Crystals of space group Cm selected by their bulk modulus

Among 11 crystals of space group Cm, we search for one whose bulk modulus equals 163.5 GPa to within 6.0 GPa. Each candidate is calculated in turn with MACE-MPA-0+D3(BJ) in MACE. Earlier calculations provide the formation energy for all of the candidates, summarised in the table that follows.

| candidate | formation energy (eV/atom) |
|---|---|
| BiSb3Te3Se3 | -0.25 |
| W3MoSe2S6 | -0.87 |
| ZrTi5N4O6 | -2.51 |
| Ga6Sb3As2P | -0.19 |
| InSb3Te3Se3 | -0.25 |
| CaMg2ZnCd2Se6 | -1.00 |
| Ga5InTe5Se | -0.34 |
| AlGa2In3Sb6 | -0.06 |
| ScTaNbAlO8 | -3.14 |
| ScZn2Al3O8 | -2.81 |
| GaIn3Se4 | -0.52 |

Earlier results for crystals of space group Cm show that those with a higher formation energy mostly have a lower bulk modulus. This trend guides the choice among the candidates.

The first candidate is Ga6Sb3As2P, and its bulk modulus comes out as 64.6 GPa.

This is too low, so a crystal with a lower formation energy is chosen next: ZrTi5N4O6, with a formation energy of -2.51 eV/atom. It gives 163.1 GPa.

This crystal is therefore the one being looked for, and the search stops.